At what biaxial strain in the (100) plane does the strain normal to the plane of WMo3N4 (C2/m) reach -0.627 %, to within 0.100 %? We answer this with calculations using r2SCAN in VASP 6.6.1. Calculations are possible at -2.4, -1.2, +1.2 and +2.4 %, but not at any setting in between.

The first run, at +2.4 %, gives -1.405 %.

At this stage the value is too low. We know that a crystal that is stretched in a plane usually gets thinner across it, so we move to -1.2 % and obtain 0.750 %.

A straight line through the last two runs reaches the target at about +1.1 %. The nearest available setting is +1.2 %, which gives -0.696 %.

The target of -0.627 % is met within the tolerance, and the search ends here.